## Selecting one of the crystals of the Cu3Au type by its density of states near the Fermi level

The density of states near the Fermi level of 10 crystals of the Cu3Au type is not yet known. One with 0.471 states/eV per atom, within 0.020 states/eV per atom, is wanted. They are calculated one at a time with r2SCAN in the unnamed plane-wave code. Before these calculations, all crystal structures had been relaxed with PBEsol. The candidates and their known mean atomic mass are as follows:

| candidate | mean atomic mass (u) |
|---|---|
| CuRu3 | 91.7 |
| Fe3Pt | 90.7 |
| MnPt3 | 160.0 |
| MnBe3 | 20.5 |
| TaCo3 | 89.4 |
| Li3Si | 12.2 |
| FeNi3 | 58.0 |
| Ir3Si | 151.2 |
| In3Ni | 100.8 |
| TaW3 | 183.1 |

Earlier results on crystals of the Cu3Au type give a trend. Where the mean atomic mass is higher, the density of states near the Fermi level is mostly higher. The choice of candidate follows it.

Fe3Pt goes first and gives 0.946 states/eV per atom.

The result lies above the target. Next is Li3Si, with a lower mean atomic mass of 12.2 u. It gives 0.491 states/eV per atom.

This crystal matches the target. The search ends after two runs.